## Determination of the biaxial strain in the (110) plane at which Hg2IBr (I4mm) reaches a specified minimum optical phonon frequency

At which biaxial strain in the (110) plane does the minimum optical phonon frequency of Hg2IBr (I4mm) come to 20.71 cm⁻¹, to within 0.50 cm⁻¹? Calculations with PBEsol in VASP 6.6.1 are used to answer this. Calculations are available only at the following settings: 0, +1, +2 and +3 %.

At 0 %, the initial calculation yields 26.35 cm⁻¹. At the extreme setting used first, the value was too high. This leaves only the settings on one side to be tried. The run at +2 % gives 20.70 cm⁻¹. This lies within the tolerance around the target of 20.71 cm⁻¹, and the search ends after two runs.